Our aim was to locate the thickness of a hydrogen-capped film with (110) faces at which SiC (zinc blende) has an electron affinity of 3.45 eV, allowing a deviation of 0.04 eV, and we did this through a series of PBEsol+D3 calculations in SIESTA. Before these calculations, the crystal structures had been relaxed with PBE. Our runs are restricted to 6.2, 9.3, 12.4 and 15.5 Å, which means any answer must come from among these points.

The search opened with a run at 9.3 Å, which gave 3.13 eV. Since the value was below the target and one run alone gave no indication of direction, we tried 6.2 Å next and obtained 2.74 eV. The value moved away from the target, so we went back past the earlier setting to 12.4 Å and obtained 3.34 eV. The value moved toward the target but did not reach it, so we pushed on to 15.5 Å and obtained 3.46 eV. This lies within the tolerance, so the search ended here after four runs.